### Searching crystals that contain palladium for a chosen net spin moment per atom

Which of 11 crystals that contain palladium has a net spin moment per atom of 0.637 μB, within 0.060 μB? We calculate the net spin moment per atom with PBE in Quantum ESPRESSO 7.5, one candidate at a time. Earlier calculations give the density of states near the Fermi level of each candidate:

| candidate | DOS within 0.2 eV of the Fermi level (states/eV per atom) |
|---|---|
| MnPd (R-3m) | 0.7 |
| Fe2Ni3Pd2Ru (Pmm2) | 1.0 |
| FePdPt (P3m1) | 0.8 |
| Ni2PdPt (R-3m) | 1.6 |
| Co2Ni2PdPt3 (Pmm2) | 1.4 |
| MnCoPdPt (Pmm2) | 0.8 |
| CoNi2Pd (P4/mmm) | 1.1 |
| FePdIr6 (P4/mmm) | 1.3 |
| Fe2CoPd (P4/mmm) | 0.7 |
| Fe4Pd (I4/mmm) | 0.9 |
| MnCoNiPd (Pmm2) | 0.7 |

The choice follows a trend seen in earlier results for crystals that contain palladium. Those with a higher density of states near the Fermi level mostly have a smaller net spin moment per atom.

We begin the search with MnCoPdPt and obtain 1.593 μB. That is too high, so we turn to a crystal with a higher density of states near the Fermi level: FePdIr6, with 1.3 states/eV per atom. It gives 0.322 μB. A linear estimate from the last two results points to a density of states near the Fermi level of about 1.2 states/eV per atom. We take CoNi2Pd, at 1.1 states/eV per atom the closest remaining candidate, and obtain 0.852 μB. The three runs do not produce a match. We expect the wanted crystal to have a density of states near the Fermi level between 1.1 states/eV per atom and 1.3 states/eV per atom, based on the results so far and the guiding rule, yet no untried candidate falls between these values. The closest result remains 0.852 μB, for CoNi2Pd.